Using the unnamed code with r2SCAN+D3(BJ)-ATM, I determine which of 16 point defects in crystals that contain molybdenum has a change in volume per atom of 1.904 %, to within 0.200 %, by calculating one candidate after another. For each candidate the distance to the site's neighbours is available from earlier calculations and is listed here.

| candidate | crystal structure | defect | mean distance to neighbours (Å) |
|---|---|---|---|
| W6MoN7 | P-6m2 | 14.3% Cl | 2.6874 |
| NbMoN2 | Pmm2 | 25% C | 2.2026 |
| AuIrMo6 | Pm-3 | Pt-doped, cell of 32 atoms | 2.7861 |
| Mo4Se3S5 | P3m1 | As-doped, cell of 36 atoms | 2.5265 |
| WMo2Si6 | C222 | Ga-doped, cell of 36 atoms | 2.6300 |
| TaW2Mo2N5 | P3m1 | C-doped, cell of 40 atoms | 2.1698 |
| Mo2Te3Se | P3m1 | As-doped, cell of 24 atoms | 2.5299 |
| NbMo3S8 | P-6m2 | 4.17% P | 2.4144 |
| SrMoO4 | I4_1/a | Ti-doped, cell of 24 atoms | 1.8341 |
| NbMoSe2S2 | P-6m2 | 25% Bi | 2.9722 |
| ZrMoS4 | P-6m2 | I-doped, −1.6% biaxial strain in the (0001) plane, cell of 24 atoms | 2.9406 |
| WMoS4 | Cm | Se-doped, cell of 36 atoms | 2.5263 |
| Ba3MoO6 | C2/m | P-doped, cell of 30 atoms | 2.5983 |
| CaMoO4 | I4_1/a | W-doped, cell of 48 atoms | 1.7872 |
| MoP2 | Cmc2_1 | Zr-doped, cell of 36 atoms | 2.5882 |
| Ga2Mo2C | P6_3/mmc | Sn-doped, cell of 40 atoms | 2.9209 |

I guide the choice by a trend seen in earlier results for point defects in crystals that contain molybdenum: those with a larger distance to the site's neighbours mostly have a larger change in volume per atom. I begin with Se-doped WMoS4 and obtain a change in volume per atom of 0.689 %. With the result below the target, I go to a larger distance to the site's neighbours and calculate W6MoN7 with 14.3% Cl (2.6874 Å). It gives 9.230 %. I estimate with a straight line through the last two results that the target lies at a distance to the site's neighbours of about 2.5492 Å. The nearest remaining candidate, As-doped Mo2Te3Se (2.5299 Å), gives −0.945 %. Drawing a straight line through the last two results gives a distance to the site's neighbours of about 2.5740 Å for the target. Of those left, Zr-doped MoP2 is closest, at 2.5882 Å. The result is 1.920 %. That matches the target of 1.904 % within the tolerance, and I stop after four runs.